Search among 11 crystals of four elements for a volume per atom of 11.9 Å³ (tolerance 0.6 Å³). Each candidate run separately, PBE+U in VASP. Table of candidates with mean atomic mass, known in advance:

```
candidate   structure  mean atomic mass (u)
Gd2INCl2         Pbcn                    88
Ba4MnFeO6          Cc                    63
CaV4Ag3O12       Im-3                    38
V2Pb2O6F           P1                    57
KLi4VO5           P-1                    18
K2Tb2Mn2O7      P-3m1                    48
Ca4GdB3O10         Cm                    28
Ba2NiCu2O5       Cmmm                    54
Cs4MnSn2O7        P-1                    67
RbCrPbO4         Pnma                    58
Sr2LaMn3O9       C2/m                    42
```

Guide for the search: in earlier results for crystals of four elements, volume per atom mostly rises with mean atomic mass, a higher mean atomic mass going with a larger volume per atom. Start with RbCrPbO4: 17.9 Å³. Too high, so the search moves to a lower mean atomic mass. CaV4Ag3O12, with 38 u, gives 10.9 Å³. From the last two results, linearly, target at mean atomic mass ≈ 41 u. Sr2LaMn3O9 comes closest with 42 u and gives 11.8 Å³. This crystal fits. No further candidates checked.